Here we search among 13 crystals that contain aluminium for a crystal with a band gap of 3.3 eV, give or take 0.1 eV. Each candidate is calculated separately with LDA in SIESTA. The geometry of each crystal was taken from a previous relaxation, which used PBEsol as its method.

Before calculating anything, we collect the known mean atomic mass of every candidate in a table.

| candidate | structure | mean atomic mass (u) |
|---|---|---|
| Y3AlN4 | R-3m | 43.72 |
| AlGa2N3 | R3 | 34.74 |
| Ga3AlN4 | Pm | 36.52 |
| TiAl2Mo3C2 | P3m1 | 51.71 |
| AlCuIr | P3m1 | 94.25 |
| Al3InNi2 | Fmm2 | 52.19 |
| AlNiCu | Imma | 49.74 |
| ScAl2InO6 | Cm | 30.97 |
| ScAl4GaIn2O12 | P1 | 32.21 |
| AlGaIn2N4 | Cm | 47.80 |
| Al6NiPtRh4 | P4/mmm | 68.94 |
| AlCoCu | Imma | 49.82 |
| Al3BSb4 | P-4m2 | 72.35 |

To choose among the candidates, we rely on earlier results for crystals that contain aluminium. In those, a higher mean atomic mass has mostly been accompanied by a smaller band gap.

The first candidate is Al6NiPtRh4, and the calculation gives a band gap of 0.0 eV. This is too low, so we next try a crystal with a lower mean atomic mass: ScAl2InO6, whose mean atomic mass is 30.97 u. It gives 3.3 eV. With this result we have found the crystal we were after, and no further calculations are needed. In total, the search for 3.3 eV took two runs.